Here's a search through 11 crystals that contain indium for a formation energy of -0.56 eV/atom (tolerance 0.09 eV/atom). Each formation energy is an LDA calculation in Quantum ESPRESSO 7.5, done one candidate at a time.

From earlier calculations we already know the volume per atom of every candidate:

| candidate | structure | volume per atom (Å³) |
|---|---|---|
| GaInSe2 | P4/mmm | 21.7 |
| AlGa2InO6 | R3 | 9.8 |
| AlInO3 | C2/m | 10.6 |
| Ga2InN3 | P3m1 | 12.3 |
| TiInCu2 | Heusler | 14.1 |
| AlGaIn2O6 | R3 | 10.5 |
| InCuO | Cmme | 16.1 |
| VInO4 | Cmcm | 13.1 |
| In3Ag2Au | Amm2 | 19.2 |
| ScInN2 | R-3m | 11.5 |
| InCoCu | P3m1 | 13.1 |

What helps here is that, in earlier results for crystals that contain indium, a larger volume per atom has mostly come with a higher formation energy. So the volume per atom can guide which one to check.

Starting with VInO4, the calculated formation energy is -2.34 eV/atom.

That's too low, so next is a crystal with a larger volume per atom: In3Ag2Au, at 19.2 Å³. It gives -0.03 eV/atom.

That's too high, so next is a crystal with a smaller volume per atom: InCuO, at 16.1 Å³. It gives -0.57 eV/atom.

This one meets the target of -0.56 eV/atom, so the search ends here after three runs.